Target: refractive index of 2.09, within 0.05, among 12 crystals that contain silicon. Method LDA, program Quantum ESPRESSO, one candidate per run.

From earlier calculations, the minimum direct gap is available for every candidate. These values are tabulated below.

| candidate | minimum direct gap (eV) |
|---|---|
| LiSi2N3 (Cmc2_1) | 5.6 |
| Mg2SiGeO6 (R3) | 5.1 |
| Si2GeN4 (R3m) | 2.6 |
| SiS2 (I-42d) | 2.7 |
| SiO2 (P4_32_12) | 5.6 |
| SiC (zinc blende) | 4.6 |
| MgSiO3 (R-3) | 6.5 |
| SiO2 (I4_1/amd) | 7.2 |
| K2SiF6 (Fm-3m) | 7.8 |
| SiSn3C4 (P-43m) | 1.8 |
| Hf5SiN8 (I-4) | 1.8 |
| SiO2 (P3_121) | 6.1 |

Earlier results for crystals that contain silicon show that those with a larger minimum direct gap mostly have a lower refractive index. This trend, which holds for crystals that contain silicon, was used to guide the choice.

Starting with SiC, a refractive index of 2.62 is obtained.

Too high. Next is SiO2 (I4_1/amd), whose minimum direct gap is larger (7.2 eV). Result: 1.80.

Too low. Next is SiO2 (P3_121), whose minimum direct gap is smaller (6.1 eV). Result: 1.59.

SiO2 (P3_121) does not follow the rule of thumb: its result moved away from the target. Factors besides the minimum direct gap matter. Search continued. To raise the value, LiSi2N3 is calculated (minimum direct gap 5.6 eV, smaller): 2.07.

With this result the search ends, since this crystal is the one being looked for.